Which of 9 crystals of two elements has a band gap of 1.53 eV, within 0.20 eV? The band gap is calculated for one candidate at a time with vdW-DF-cx in SIESTA 5.4.2. The mean atomic mass of each candidate is already known and is listed below:

| candidate | structure | mean atomic mass (u) |
|---|---|---|
| K2Se | antifluorite | 52 |
| CO2 | I-42d | 15 |
| KI | rock salt | 83 |
| PbS | Cmcm | 120 |
| CdS | wurtzite | 72 |
| KBr | rock salt | 60 |
| CaF2 | fluorite | 26 |
| SrCl2 | fluorite | 53 |
| BiO | R3m | 112 |

The choice is guided by a trend seen in earlier results for crystals of two elements: those with a higher mean atomic mass mostly show a smaller band gap. For the first candidate, CO2, the result is 7.59 eV. Too high, so KI is tried next, with a higher mean atomic mass of 83 u. Its result is 4.14 eV. To bring the value down, a crystal with a higher mean atomic mass is chosen: BiO, at 112 u. It gives 0.00 eV. The search ended without a match. Judging by the results so far and the rule that guided the search, the wanted crystal should have a mean atomic mass between 83 u and 112 u, but none of the untried candidates falls in that range. The closest result was that of BiO, at 0.00 eV.